## Reaching a chosen volume per atom in B2SbP (P-4m2) by adjusting pressure

Calculations with LDA in GPAW 26.7.0 are used to determine the pressure at which the volume per atom of B2SbP (P-4m2) comes to 13.799 Å³, within a tolerance of 0.040 Å³. The settings available for the runs are limited to 0, 2, 4, 6 and 8 GPa.

At 0 GPa, the initial run gives a value of 14.079 Å³. The result up to this point is too high. It is known that pressure lowers the volume per atom, so the setting has to be shifted accordingly, and with 2 GPa the calculation gives 13.883 Å³. Since the value moved toward the target but fell short, we go on to 6 GPa and obtain 13.528 Å³. The results at 2 GPa and 6 GPa fall on either side of the target. A run at 4 GPa, in between, yields 13.700 Å³. No available setting reaches the target. The two neighbouring settings 2 GPa and 4 GPa bracket 13.799 Å³, yet both results miss it by more than the tolerance. Of these, 2 GPa comes closest with 13.883 Å³, and a linear interpolation places the target at about 2.9 GPa.